The aim was to find the pressure at which the electronic permittivity of ScAlGa2N4 (P-42m) reached 5.87, within 0.01. This was determined by calculations with PBEsol in VASP 6.6.1. Only the settings 0, 4, 8, 12 and 16 GPa were accessible to the calculations.

The first run, at 0 GPa, gave 6.00. Because the opening run sat at an extreme of the range and its result exceeded the target, the search continued from the one side left open. Setting 4 GPa was tried next and yielded 5.95. A straight line through the last two results reached the target at about 10.4 GPa. The nearest available setting was 12 GPa, which gave 5.87. The value was within the tolerance, so the search concluded after three runs.